Matching a target mean nearest-neighbour distance in Ti (fcc) through the thickness of a film with (110) faces

To find the thickness of a film with (110) faces at which the mean nearest-neighbour distance of Ti (fcc) comes to 2.8105 Å (within 0.0060 Å), I ran PBEsol calculations in VASP. Keep in mind that calculations could only be done for 5.7, 10, 14.3 and 18.6 Å.

First try: 14.3 Å, which gives 2.7930 Å. That is too low, and one run doesn't show which way to go, so the second run is at 5.7 Å. It gives 2.6938 Å. That step went the wrong way, so the next run is at 18.6 Å, on the other side. It gives 2.8091 Å. With that, the target is met within tolerance and no further runs are needed.

Here are all the runs described above, in the order I made them:

```
thickness (Å)  mean nearest-neighbour distance (Å)
14.3                                        2.7930
5.7                                         2.6938
18.6                                        2.8091
```